In this example we ask at which biaxial strain in the (010) plane the minimum direct gap of ZrSi2O6 (C222) reaches 4.81 eV, within 0.02 eV. We answer the question with calculations using PBE in VASP 6.6.1. The calculations can be carried out only at the following settings: 0, +1.5, +3 and +4.5 %.

At +3 %, the calculated value is 5.03 eV. So far the result is too high. To find out which direction lowers it, we try +4.5 % and obtain 4.82 eV. Since this value is close enough to the target of 4.81 eV, the search is complete. It took two runs.